### Biaxial strain in the (001) plane as a means of fixing the volume per atom of CuAu (P4/mmm)

Aim: to find the biaxial strain in the (001) plane at which the volume per atom of CuAu (P4/mmm) reaches 14.79 Å³, within 0.01 Å³. Method: PET-OMat-S calculations in UPET. The available settings are limited to -2, -1, 0, +1 and +2 %, and each run uses one of these.

Run 1, at 0 %, gives 14.88 Å³.

At this stage the result is too high, and stretching a crystal usually gives it more volume. Setting −2 % is therefore run next. It gives 14.80 Å³.

This meets the target of 14.79 Å³ within the tolerance, and the search stops here.